Consider InAg3 (Cu3Au type). Calculations with PBE in VASP are used to find the strain along [001] under uniaxial stress at which its Fermi velocity equals 11.701 ×10⁵ m/s, to within 0.006 ×10⁵ m/s. In this exercise the calculations can be carried out only at the settings 0, +1, +2 and +3 %, so the answer must be chosen from among these values.

Starting at 0 %, we find 11.824 ×10⁵ m/s. With the first setting taken from one end of the range, the value it gives is too high, and so the search can only continue in one direction. Moving on to +1 %, we obtain 11.801 ×10⁵ m/s. The last step went the right way but not far enough, so we continue further to +3 %. This gives 11.704 ×10⁵ m/s. Since this is close enough to the target of 11.701 ×10⁵ m/s, no further runs are needed.